Which pressure brings the volume per atom of GaAs (zinc blende) to 22.347 Å³? We accept results within 0.100 Å³. Each run is done with UPET at the PET-OMat-S+D3(BJ) level. Only the settings 0, 2, 4, 6 and 8 GPa are available for runs.

At 0 GPa, the first calculation gives 22.968 Å³. So far the result is too high. From physics, pressure lowers the volume per atom. The next setting is chosen on the side this points to. 4 GPa gives 21.766 Å³.

A straight line through the last two runs reaches the target at about 2.1 GPa. The nearest available setting is 2 GPa, which gives 22.323 Å³. This matches 22.347 Å³ within the tolerance. No further runs are needed.

The table below lists every run described above, in the order it was made.

```
pressure (GPa)  volume per atom (Å³)
0                             22.968
4                             21.766
2                             22.323
```